This workflow searches 13 crystals that contain molybdenum for one whose formation energy equals -2.355 eV/atom to within 0.100 eV/atom, calculating candidates one after another with PBE in CP2K. Earlier calculations already provide the mean nearest-neighbour distance for every candidate, and these values are collected in the following table.

```
candidate	structure	mean nearest-neighbour distance (Å)
HfMoC	P3m1	2.191
WMo2N3	P-3m1	2.170
Mg2WMoO8	C2	1.859
TiMo2	Fmmm	2.702
TaMo7	P2/m	2.736
TaCo3Ru3Mo	Pm	2.593
TiTaVMoSi8	Pmm2	2.498
MoSiC2	R3m	1.937
TaMo5N6	C2/m	2.170
VCrMo2N4	P-3m1	2.109
Al2MoO6	P4_2/mnm	1.902
MoSb2	Pnnm	2.745
HfMoCN	R3m	2.199
```

For crystals that contain molybdenum, a larger mean nearest-neighbour distance has mostly been found together with a higher formation energy in earlier results. The search uses this to decide which candidate to calculate next.

The first calculation, for HfMoC, yields -0.494 eV/atom. Since the result lies above the target, a crystal with a smaller mean nearest-neighbour distance is taken next: Mg2WMoO8, at 1.859 Å, which gives -2.322 eV/atom. The result matches the target of -2.355 eV/atom within the tolerance, so the search stops with this crystal.